This search looks for the biaxial strain in the (001) plane at which KNbCu2Se4 (Ama2) has a mean nearest-neighbour distance of 2.5628 Å, within 0.0007 Å. Each run uses PBE in VASP. Runs are available only at -2.4, -1.6, -0.8 and 0 %.

Starting at 0 %, the calculation gives 2.5713 Å. The last result was too high. The next setting was chosen on the side indicated by a known effect. That effect is that stretching a crystal usually moves its atoms apart. With -1.6 %, the value is 2.5641 Å. The value moved toward the target but fell short. So the next run goes further, to -2.4 %. It gives 2.5606 Å. No setting meets the target of 2.5628 Å. The two neighbouring settings -2.4 % and -1.6 % give results on either side of it. Both miss the tolerance. The best available setting is -1.6 %, which gives 2.5641 Å. Linear interpolation puts the target near -1.90 %.